# Sifting through crystals of space group R3m for a given mean nearest-neighbour distance

The search here runs through 12 crystals of space group R3m, looking for a mean nearest-neighbour distance of 1.96 Å within 0.04 Å. Each candidate is calculated in turn with PBEsol, using GPAW.

The table below lists the mean atomic mass of each candidate, known beforehand.

| candidate | mean atomic mass (u) |
|---|---|
| InAuAsCl | 105.5 |
| Si3Ge4Sn3 | 73.1 |
| CuSbTe2 | 110.1 |
| LaLuBiAs | 149.4 |
| In2AsP | 83.9 |
| Zr2CN | 52.1 |
| ScBN2 | 20.9 |
| Ni2CuSn | 74.9 |
| Ba2SrTiMoO8 | 48.8 |
| RbYBr2Cl2 | 67.5 |
| ZrTiGe2O6 | 38.0 |
| AlIn3Sb3As | 101.5 |

A useful pattern holds for crystals of space group R3m in earlier results: a higher mean atomic mass mostly comes with a larger mean nearest-neighbour distance.

First up is ScBN2, with a result of 1.70 Å. Below the target, then. Next in line is Ba2SrTiMoO8, chosen for its higher mean atomic mass of 48.8 u, and it gives 1.95 Å. That matches the target of 1.96 Å, so this crystal is the one sought.